# Search over biaxial strain in the (001) plane for a given minimum direct gap of LiInO2 (I4_1/amd)

The aim of this series of runs is to find the biaxial strain in the (001) plane at which the minimum direct gap of LiInO2 (I4_1/amd) reaches 2.371 eV, within 0.001 eV. Each run is a PBE+D3(BJ) calculation in GPAW 26.7.0. The geometries come from an earlier relaxation with PBE and were kept as they were for the present calculations. Calculations in this data set can be run only at -1.2, 0, +1.2 and +2.4 %, and no intermediate settings are available.

The initial run is made at 0 % and gives 2.368 eV. Being too low, this first value calls for a second run to find the direction. At +2.4 % the result is 2.284 eV. Since the previous step led away from the target, the setting is changed the other way, to -1.2 %, where the value is 2.371 eV. The result falls within the tolerance around the target 2.371 eV, which ended the search after three runs.

The runs described above are summarised in the table that follows, listed in the order in which they were run.

```
strain (%)	minimum direct gap (eV)
0	2.368
2.4	2.284
-1.2	2.371
```